The pressure is varied until the calculated volume per atom of Rh (hcp) comes within 0.020 Å³ of 13.984 Å³. All runs use PET-OMat-S in UPET 0.3.1. The setting can take only the values 0, 1.5, 3, 4.5 and 6 GPa, and no others are available for calculation.

A first calculation at 0 GPa gives a value of 14.130 Å³. At this stage the result was too high. It is known that pressure lowers the volume per atom. Accordingly, the search moved to 1.5 GPa, where the calculated value was 14.039 Å³. The straight line through the two most recent points crosses the target at about 2.4 GPa. A run at 3 GPa, the nearest available setting, gives 13.941 Å³. No setting was found. The results for 1.5 GPa and 3 GPa enclose the target of 13.984 Å³ without either lying within the tolerance. A straight line between them meets the target at about 2.3 GPa. Of the two, 3 GPa gives the nearer value, 13.941 Å³.

The table below lists each run in the sequence in which it was performed.

| pressure (GPa) | volume per atom (Å³) |
|---|---|
| 0 | 14.130 |
| 1.5 | 14.039 |
| 3 | 13.941 |